The question considered here is at which biaxial strain in the (111) plane the density of ZrCu (CsCl type) reaches 7.47 g/cm³, to within 0.02 g/cm³. It is answered by calculations with PBEsol in CP2K. Only the settings -1.5, 0, +1.5 and +3 % are accessible to calculation.

The initial run is made at +3 %. It gives 7.35 g/cm³. The next run uses 0 % and gives 7.59 g/cm³. This setting was chosen because the value so far was too low, and stretching a crystal usually lowers its density.

Drawing a straight line through the two most recent results, one expects the target at roughly +1.5 %. At +1.5 %, the nearest setting to this, the value is 7.47 g/cm³. This result agrees with the target of 7.47 g/cm³ within the tolerance, and the search ends after three runs.

The table below records each run in the sequence in which it was performed.

| strain (%) | density (g/cm³) |
|---|---|
| 3 | 7.35 |
| 0 | 7.59 |
| 1.5 | 7.47 |